I am searching 11 crystals that contain vanadium for a density of 5.618 g/cm³, within 0.200 g/cm³, calculating one candidate at a time with PET-MAD-S 1.6 in UPET. For each candidate I already have the mean atomic mass:

```
candidate,mean atomic mass (u)
VInPb2O6 (P4/mmm),67.6
Ti2VSiC2 (P6_3mc),33.1
Ta3VO10 (Pmm2),53.8
V2WC3 (P-62c),53.6
TaVO5 (Cmcm),44.6
VWB4 (Pmmm),46.3
Nb2V2CN3 (Cm),42.7
LaVN2F2 (Imma),42.6
V2C (CdI2 type),38.0
Ti2V2CN3 (Pmm2),31.5
VAl (P4/mmm),39.0
```

Among crystals that contain vanadium, a higher mean atomic mass has mostly gone with a higher density in earlier results, so I let that guide the choice.

I started with VWB4 and got 9.360 g/cm³.

Too high. I moved to Ti2V2CN3, whose mean atomic mass is lower (31.5 u), and got 5.669 g/cm³.

Close enough to 5.618 g/cm³. This is the one.